Maximum atomic spin moment of VWMo2S8 (P3m1) as a function of biaxial strain in the (0001) plane

Calculations with PBE in CP2K 2026.2 are used to find a suitable biaxial strain in the (0001) plane for VWMo2S8 (P3m1). The target is a maximum atomic spin moment of 0.977 μB. The tolerance is 0.004 μB. Structure relaxation was done in a separate step with PBE+D3(BJ). Runs are possible only at the following settings: -1.5, 0, +1.5 and +3 %.

The first run is at 0 %. It gives 0.953 μB. The target is higher than this result. A second point is needed to find the direction. At +1.5 %, the value is 0.978 μB. The target of 0.977 μB is reached within the tolerance. The search stops after two runs. An interpolation between the runs puts the exact value of 0.977 μB at about +1.44 %.